The question is which of 13 sheets that contain hafnium has an ionisation energy of 6.169 eV, within 0.100 eV. The ionisation energy is calculated for one candidate at a time with PBE+D3(BJ) in VASP 6.6.1.

The table below lists the mean nearest-neighbour distance for each candidate, taken from earlier calculations.

| candidate | form | mean nearest-neighbour distance (Å) |
|---|---|---|
| ZrHf3N4Cl4 | 2 layers | 2.3180 |
| ZrHf2TiS8 | 2 layers | 2.4926 |
| HfSeS | parallel, S over S | 2.5817 |
| HfSnS4 | single layer | 2.5513 |
| HfTiS4 | single layer | 2.4546 |
| HfO2 | 2 layers | 2.0997 |
| ZrHfSe4 | 3 layers | 2.6709 |
| Hf2Se3S | single layer | 2.6166 |
| Hf2SnSe3S3 | 2 layers | 2.5902 |
| ZrHfO4 | single layer | 2.1033 |
| HfTeS | single layer | 2.6640 |
| Zr2HfSnS8 | single layer | 2.5406 |
| HfS3 | single layer | 2.3337 |

Earlier results for sheets that contain hafnium show that those with a larger mean nearest-neighbour distance mostly have a lower ionisation energy, and this guides the choice.

First in line is ZrHfSe4, whose ionisation energy is 5.452 eV.

Too low. Next comes ZrHf2TiS8, whose mean nearest-neighbour distance is smaller, at 2.4926 Å, and its result is 6.163 eV.

Thus the crystal being looked for is found after two runs.